To identify the share of Cu replaced by Ag giving a lattice parameter a of 9.136 Å (tolerance 0.006 Å) for Cu2HgSnTe4 (Fmm2), we performed PET-MAD-S 1.6 calculations in UPET at several settings. Runs are available at 0, 25, 50, 75 and 100 % and at no other settings.

At 25 %, the calculated value is 8.978 Å.

This is too low, and since a single run does not indicate which direction to take, a second run was performed at 0 %. It gives 8.887 Å.

The last two values, joined by a straight line, point to about 68 %. Since 75 % is the closest available setting, it was used next and gives 9.125 Å.

The previous step fell short of the target while moving the right way. The next setting, 100 %, gives 9.139 Å.

This lies within the tolerance, and the search ends here.